For Ge2SiN4 (P2_1/m), which biaxial strain in the (001) plane brings the volume per atom to 11.78 Å³, within 0.02 Å³? We calculate it with PET-OMAD-S+D3(BJ), using UPET. The available runs are at 0, +0.8, +1.6 and +2.4 % only.

The first calculation is at 0 %, and it gives 11.56 Å³. The current value is too low, and stretching a crystal usually gives it more volume. So the next run uses +0.8 %. The result is 11.67 Å³. Fit a straight line to the last two results and the target lands at roughly +1.60 %. At +1.6 %, the nearest setting, we get 11.78 Å³. That is within the tolerance, so the search stops here.